At which biaxial strain in the (001) plane does the minimum direct gap of Rb2KInF6 (Fm-3m) reach 5.368 eV, within 0.010 eV? Calculations with PBEsol in GPAW 26.7.0 answer this. Calculations are available only at the following settings: 0, +1.2, +2.4 and +3.6 %.

Starting at 0 %, the run gives 5.523 eV.

Starting at an extreme setting gave a value above the target. The remaining candidates therefore all lie on one side, and +2.4 % is tried next. The result is 5.367 eV.

With this value inside the tolerance, no further runs are needed.